**Identification of a crystal with a specified longitudinal speed of sound among crystals that contain nitrogen**

Among 11 crystals that contain nitrogen, a crystal is sought whose longitudinal speed of sound is 7.25 km/s, to within 0.20 km/s. For this purpose the longitudinal speed of sound is calculated candidate by candidate with PET-OMAD-S using UPET. From earlier calculations, the volume per atom is known for each of the candidates. The table below gives these values.

| candidate | volume per atom (Å³) |
|---|---|
| Sc3AlBN5 (Cm) | 10.309 |
| Zr3Hf5C2N6 (Pm) | 11.750 |
| TaNbV4N6 (Amm2) | 9.073 |
| AlGa2BN4 (Cm) | 9.691 |
| Cu2IN (C2) | 19.302 |
| TiMoN2 (P-3m1) | 9.613 |
| Sc2GaN3 (P-3m1) | 10.555 |
| Zr2HfN3 (C2/m) | 11.643 |
| Ga3InSb3N (R3m) | 24.459 |
| Zr3HfC3N (R3m) | 12.374 |
| Al2B3P4N (Cm) | 15.273 |

In earlier results for crystals that contain nitrogen, the longitudinal speed of sound mostly falls as the volume per atom rises, a larger volume per atom going with a lower longitudinal speed of sound. This trend guides the selection.

The search begins with Sc3AlBN5, and its longitudinal speed of sound is found to be 8.96 km/s.

Since the value exceeds the target, a candidate with a larger volume per atom is chosen, namely Al2B3P4N (15.273 Å³). The calculation yields 7.39 km/s.

With this, the crystal that was sought has been found.